This search finds the share of Si replaced by Sb for which SiO2 (C2) reaches a gap between filled and empty levels of 2.091 eV, with a tolerance of 0.060 eV. Runs use HSE06 in VASP. Structural relaxation was done separately, with PBEsol, before these runs. Runs are possible only at 0, 5, 12.5 and 25 %.

The search begins at 0 %, with a result of 7.548 eV. The first run already used a setting at the end of the range, and its value came out too high. That leaves only the settings on one side of it, so the next run uses 12.5 %. It gives 2.084 eV. That meets the target within the tolerance. The search stops here after two runs. Exactly 2.091 eV corresponds to roughly 12.48 %, by interpolation between the runs.